The aim here is to find the strain along [0001] under uniaxial stress at which TiSiC2 (R3m) attains a band gap of 1.30 eV, to within 0.01 eV. The answer comes from calculations with PBE, run in VASP 6.6.1. Within this study, a crystal can be computed at -2, -1, 0, +1 and +2 % only.

At +1 %, the starting point, the calculation returns 1.25 eV.

The result is too low. To learn which way the value moves, a second calculation is made at -1 %, which returns 1.30 eV. That is close enough to the target of 1.30 eV, so the search stops after two runs.